Calculations with MACE-MPA-0 in MACE 0.3.16 were performed for one candidate at a time, in order to identify among 8 crystals of space group Cm one whose transverse speed of sound is 2.395 km/s, within 0.080 km/s. Values of the volume per atom, obtained in earlier calculations, are available for all candidates and are listed below.

| candidate | volume per atom (Å³) |
|---|---|
| Zr2HfMoC2N2 | 12.23 |
| Cd2Hg3Te3Se2 | 34.31 |
| Al3In3Bi2SbAs3 | 30.33 |
| Zr2HfMoN4 | 11.87 |
| GaIn4Sb4N | 29.58 |
| Si4Ge4Sn3Pb | 26.28 |
| Sc2NbSbO8 | 14.14 |
| Lu2NbAlO7 | 14.39 |

The selection was guided by earlier results for crystals of space group Cm, in which a larger volume per atom is mostly accompanied by a lower transverse speed of sound.

The first candidate is Zr2HfMoN4, whose transverse speed of sound was calculated as 3.557 km/s. As the value exceeded the target, Si4Ge4Sn3Pb, whose volume per atom is larger at 26.28 Å³, was calculated next and gave 2.137 km/s. As the value fell short of the target, Lu2NbAlO7, whose volume per atom is smaller at 14.39 Å³, was calculated next and gave 2.805 km/s. The search for a crystal with a target of 2.395 km/s ended without success. It was inferred from the results and from the guiding rule that the volume per atom of such a crystal should lie between 14.39 Å³ and 26.28 Å³. No untried candidate was available in this range, and the closest result recorded was Si4Ge4Sn3Pb's, at 2.137 km/s.